Search among 14 crystals that contain copper for a mean nearest-neighbour distance of 2.3510 Å, within 0.0300 Å. Method: SevenNet-l3i5 in SevenNet, one candidate per run. For each candidate the mean atomic mass is known in advance:

| candidate | mean atomic mass (u) |
|---|---|
| Mg2Cu3Au (R-3m) | 72.70 |
| AlCuO2 (I-42d) | 30.63 |
| HfTiCuRu (P4mm) | 97.74 |
| Cu2PBr (R3m) | 59.49 |
| AlInCu2O4 (P-3m1) | 41.61 |
| CdCu2SiTe4 (I-42m) | 97.25 |
| Ta2CuO6 (Cmmm) | 57.94 |
| CuBiTe2 (P3m1) | 131.93 |
| GaTlCu2S4 (I-4) | 66.18 |
| In2Cu9Au (P3m1) | 83.21 |
| Al6CoCu4Ir (P2/m) | 55.60 |
| ZnCu6Bi (P-6m2) | 81.95 |
| Cu2Se (Cmcm) | 68.69 |
| CeYCu4Si2Ge2 (P4mm) | 68.46 |

Earlier results for crystals that contain copper show that those with a higher mean atomic mass mostly have a larger mean nearest-neighbour distance. This guides the choice of candidates.

The first candidate is HfTiCuRu, with a mean nearest-neighbour distance of 2.6998 Å. A candidate with a lower mean atomic mass should bring the value down. The next one is CeYCu4Si2Ge2, whose mean atomic mass is 68.46 u, and it gives 2.5330 Å. By a linear estimate from the last two results, the target lies at about 36.51 u in mean atomic mass. Next is AlInCu2O4 (41.61 u): 1.9122 Å. From a straight line through the last two points, the target corresponds to a mean atomic mass of about 60.59 u. Cu2PBr, at 59.49 u, comes nearest among those left and yields 2.3061 Å. That is too low. Next comes a crystal with a higher mean atomic mass: GaTlCu2S4, at 66.18 u. It gives 2.3538 Å. This meets the target. Result: GaTlCu2S4, 2.3538 Å, after five runs.